Which of 11 crystals of space group I-42m has an elastic constant C12 of 33.6 GPa, within 1.0 GPa? We calculate the elastic constant C12 for one candidate at a time with PET-OMAD-S in UPET 0.3.1. Before starting, we gather the volumes per atom of the candidates from earlier calculations, as shown in the table below.

```
candidate   volume per atom (Å³)
AlCd2AgSe4                  26.1
Al3InP4                     21.6
Al4SbAs2P                   23.6
Ga4AsP3                     20.7
Al4AsP3                     21.0
Mg2AlCuSe4                  23.6
AlIn3Sb4                    33.1
Ga4SiSn3                    21.2
Ge4SnPb3                    30.9
NaMg2AlTe4                  33.6
Zn2AlAgSe4                  23.2
```

Earlier results for crystals of space group I-42m show that those with a larger volume per atom mostly have a lower elastic constant C12, and we use this to guide the choice. For the first candidate, Al4AsP3, the calculation gives 60.3 GPa. The value is too high. NaMg2AlTe4 has a larger volume per atom, namely 33.6 Å³, so it comes next, giving 27.0 GPa. Drawing a straight line through the last two points, we expect the target at a volume per atom of roughly 31.1 Å³. Ge4SnPb3, with 30.9 Å³, is nearest among those left. Its result is 37.2 GPa. A linear estimate from the last two results places the target near a volume per atom of 31.9 Å³. The closest remaining candidate is AlIn3Sb4, at 33.1 Å³, which gives 33.1 GPa. With this result inside the tolerance, the search has found its crystal after four runs.